The thickness of a film with (001) faces that gives AlGaO3 (C2/m) a chosen mean nearest-neighbour distance

At which thickness of a film with (001) faces does the mean nearest-neighbour distance of AlGaO3 (C2/m) reach 1.812 Å? A deviation of 0.001 Å is allowed. The runs use SevenNet-l3i5 in SevenNet 0.13.0. The settings at which a calculation may be performed are restricted to 5.6, 11.1, 16.7 and 22.2 Å.

The first run is at 11.1 Å. It gives 1.804 Å. This is too low. One run does not show which way to go. So the second run is at 5.6 Å. It gives 1.793 Å. Wrong direction. The next setting is 16.7 Å, on the opposite side. Its result is 1.809 Å. The last change helped but fell short. Continue in the same direction to 22.2 Å. There the value is 1.812 Å. The target is met within the tolerance. That ends the search after four runs.